The aim of this part is to find the strain along [11-20] under uniaxial stress at which the density of RhRu (P-3m1) reaches 12.017 g/cm³, to within 0.008 g/cm³, using MACE-MPA-0 calculations in MACE. Only the settings 0, +1, +2 and +3 % were available for the runs.

The search begins at 0 %, where the result is 12.134 g/cm³.

It is known that stretching a crystal usually lowers its density. As the current value was too high, this pointed towards +2 %, and that run returned 12.022 g/cm³. This meets the target of 12.017 g/cm³ within the tolerance, which brought the search to an end.